# Choosing the pressure that gives TaNbRu2 (P4mm) a target density

At which pressure does TaNbRu2 (P4mm) reach a density of 12.646 g/cm³, within 0.020 g/cm³? This is answered with r2SCAN calculations in the unnamed code. Only the settings 0, 2, 4 and 8 GPa are available for calculation.

Run 1 is at 0 GPa and gives 12.443 g/cm³. The last result was too low. The relevant physical fact is that pressure raises the density. Accordingly, 2 GPa was chosen next. This run gave 12.548 g/cm³. Drawing a straight line through the last two runs gives about 3.9 GPa. At 4 GPa, the nearest available setting, the result is 12.646 g/cm³. The target is met within the tolerance. The search ends with this run.